Films with (11-20) faces: matching a target surface energy

Target: a surface energy of 0.35 J/m², within 0.06 J/m². The candidates are 10 films with (11-20) faces. Their surface energy is calculated one by one with PET-OMat-S in UPET. Each candidate already has a calculated mean nearest-neighbour distance. The values are as follows.

<table>
<tr><th>candidate</th><th>crystal structure</th><th>film</th><th>mean nearest-neighbour distance (Å)</th></tr>
<tr><td>Nb2CS(11-20)</td><td>P6_3/mmc</td><td>6.5 Å</td><td>2.246</td></tr>
<tr><td>Al4InAs2P3(11-20)</td><td>R3m</td><td>8.0 Å</td><td>2.391</td></tr>
<tr><td>Nb2CN(11-20)</td><td>P3m1</td><td>4.9 Å</td><td>2.027</td></tr>
<tr><td>MgCd4Se5(11-20)</td><td>R3m</td><td>6.5 Å</td><td>2.609</td></tr>
<tr><td>MgZn4Se4S(11-20)</td><td>R3m</td><td>4.0 Å</td><td>2.379</td></tr>
<tr><td>SnPb4Te5(11-20)</td><td>R-3m</td><td>4.5 Å</td><td>3.036</td></tr>
<tr><td>Mg2Zn2CdS5(11-20)</td><td>R3m</td><td>3.9 Å</td><td>2.333</td></tr>
<tr><td>TaAs(11-20)</td><td>WC type</td><td>8.4 Å</td><td>2.601</td></tr>
<tr><td>CoPtO2(11-20)</td><td>R-3m</td><td>8.4 Å</td><td>1.932</td></tr>
<tr><td>Pb2TeSe(11-20)</td><td>R-3m</td><td>4.4 Å</td><td>2.916</td></tr>
</table>

Earlier results for films with (11-20) faces show a trend. Those with a larger mean nearest-neighbour distance mostly have a lower surface energy. This guides the choice. The rule applies only to films with (11-20) faces.

The search starts with CoPtO2(11-20). The result is 1.36 J/m².

The result is above the target. So a crystal with a larger mean nearest-neighbour distance comes next: Al4InAs2P3(11-20), at 2.391 Å. It yields 0.70 J/m².

Drawn straight through the last two results, the line meets the target near 2.634 Å in mean nearest-neighbour distance. MgCd4Se5(11-20) comes nearest of the rest, at 2.609 Å. The value is 0.32 J/m².

MgCd4Se5(11-20) reaches the target of 0.35 J/m² with 0.32 J/m². That took three runs.